For TiSi2GeO8 (P3m1), which pressure gives a mean nearest-neighbour distance of 1.622 Å, within 0.003 Å? I find out by running PET-OMAD-S calculations in UPET. Keep in mind that the calculations cover just 0, 5, 10, 15 and 20 GPa. Values in between were not computed.

My first run, at 5 GPa, gives 1.646 Å. The current result is too high. I use the fact that pressure usually brings the atoms closer together to choose the side, and run 15 GPa. The result is 1.614 Å. With the target between the results at 5 GPa and 15 GPa, I go to 10 GPa next and obtain 1.629 Å. No setting reaches the target within the tolerance. The neighbouring settings 10 GPa and 15 GPa give results on either side of 1.622 Å, but neither is close enough. The closest is 10 GPa, with 1.629 Å. A straight line between the two results reaches 1.622 Å at about 12.3 GPa.